**Which share of Ga replaced by Al brings Ga3InO6 (R3) to the wanted band gap**

The question was at which share of Ga replaced by Al the band gap of Ga3InO6 (R3) reaches 2.9 eV, within 0.1 eV. I answered it with LDA calculations in Quantum ESPRESSO 7.5. The setup allows runs at 0, 33.3, 66.7 and 100 %, but not at any other setting.

First I tried 66.7 % and got 3.3 eV. Too high, but with only one run I couldn't tell which way to move. A second run at 100 % gave 3.8 eV. From a linear estimate through the last two runs, the target should be at about 40 %. At 33.3 %, the nearest available setting, the result was 2.9 eV. With that, the target of 2.9 eV is met within the tolerance, and the search is done.